For OsSi (CsCl type), the question is at which share of Os replaced by Ru the volume per atom reaches 12.42 Å³, within 0.02 Å³. Calculations with PBEsol in VASP 6.6.1 answer it one run at a time. It helps to keep in mind that the calculations cover just 0, 25, 50, 75 and 100 %, and nothing beyond these settings.

At 0 %, the starting point, the result is 12.69 Å³.

The first run already used a setting at one end of the available range, and its result came out too high. That leaves only settings on one side to try, so the next run uses 50 %. It gives 12.52 Å³.

Drawing a straight line through the two most recent results points to about 79 %. We take the closest setting, 75 %, and get 12.43 Å³.

The target of 12.42 Å³ has now been reached closely enough, and the search finishes after three runs.